The task is to find, among 15 crystals of space group P2_1, a crystal whose transverse speed of sound is 4.042 km/s to within 0.060 km/s. Each candidate is calculated separately using MACE 0.3.16 with MACE-MPA-0. Before choosing, I collected the volume per atom of each candidate from earlier calculations, as shown in the following table.

| candidate | volume per atom (Å³) |
|---|---|
| GaRu2P | 13.752 |
| Ba2SiGeO6 | 17.309 |
| GaFe2P | 11.561 |
| SiGe4Sn | 24.598 |
| ScNbO4 | 11.331 |
| NiRuGe2 | 13.678 |
| CoRuSiGe | 12.828 |
| MnCoSiGe | 11.901 |
| CoIrSi2 | 12.114 |
| HfSi2GeO8 | 18.333 |
| IrRuSi2 | 13.081 |
| Ge4SnPb | 27.931 |
| Fe2BSb | 13.904 |
| Al2CuPt | 14.113 |
| Hf2TeSO2 | 16.770 |

For crystals of space group P2_1, the transverse speed of sound is mostly lower where the volume per atom is larger, according to earlier results. This guided my choice. The first calculation, for IrRuSi2, gives 3.208 km/s. The value is below the target. I therefore chose ScNbO4, with its smaller volume per atom of 11.331 Å³, and got 4.005 km/s. This crystal meets the target of 4.042 km/s, and I stopped the search here.